**Crystals with the spinel structure that contain sulfur and their bulk moduli: finding the one we needed**

Here the task was to find, among 8 crystals with the spinel structure that contain sulfur, a crystal with a bulk modulus of 59.64 GPa (tolerance 1.00 GPa). We worked through them one by one with MACE-MPA-0 calculations in MACE 0.3.16. Earlier calculations had already given us the formation energy of all the candidates. They are listed here.

```
candidate	formation energy (eV/atom)
Lu2CdS4	-1.69
CaLu2S4	-2.07
Lu2HgS4	-1.53
FeCo2S4	-0.43
Fe2HgS4	-0.26
V2HgS4	-0.66
La2CdS4	-1.66
Lu2ZnS4	-1.70
```

We relied on a trend from earlier results for crystals with the spinel structure that contain sulfur: a higher formation energy mostly came with a higher bulk modulus. We picked FeCo2S4 to start with, and it came out at 151.95 GPa. It was too high, so we went for a crystal with a lower formation energy. That was CaLu2S4, at −2.07 eV/atom, and it came out at 60.25 GPa. So this was the crystal we had been looking for.